### Search over the pressure for a target band gap of AlBN2 (Cm)

For AlBN2 (Cm), the pressure giving a band gap of 1.749 eV (within 0.010 eV) is determined by a series of LDA runs in CP2K 2026.2. The crystal structures had been relaxed beforehand with rev-vdW-DF2. No settings other than 0, 4, 8 and 12 GPa were considered in the runs.

Starting at 12 GPa, a value of 1.908 eV is obtained. The first run was made at the extreme setting and gave a value that is too high, so only settings on one side remain. The next run, at 4 GPa, gives 1.755 eV. The target is thus met within the tolerance after two runs.